The task is to find, among 10 crystals that contain palladium, a crystal whose maximum zone-centre phonon frequency without LO shift is 424.91 cm⁻¹, allowing a deviation of 9.00 cm⁻¹. We calculate the candidates one after another with PBEsol in CP2K 2026.2.

We start from earlier calculations, which provide the volume per atom of each candidate. The following table summarizes them.

```
candidate       structure  volume per atom (Å³)
Sc2Pd2Pb           P4/mbm                 19.28
TiPdSi2            P4/mmm                 13.97
Pd3Se2                R32                 18.67
LiAl2Pd           Heusler                 14.01
LiGaPd2           Heusler                 13.38
Ni2Pd2Si3Ge            Pm                 13.75
TiPdGe       half-Heusler                 17.24
PdSn2            fluorite                 23.47
BaPd2SbP             P4mm                 23.10
PdTe2           CdI2 type                 24.83
```

It helps to know a trend seen in earlier results for crystals that contain palladium: a larger volume per atom usually comes with a lower maximum zone-centre phonon frequency without LO shift. We rely on this trend when picking candidates.

Our starting candidate is PdSn2, whose maximum zone-centre phonon frequency without LO shift is found to be 135.31 cm⁻¹.

The result lies below the target. We therefore turn to Ni2Pd2Si3Ge, which has a smaller volume per atom of 13.75 Å³, and obtain 410.04 cm⁻¹.

We are below the target, so we look for a smaller volume per atom. The choice falls on LiGaPd2, with 13.38 Å³, which gives 422.96 cm⁻¹.

Since the value lies within the tolerance, this is the crystal we set out to find. In total the search required three runs.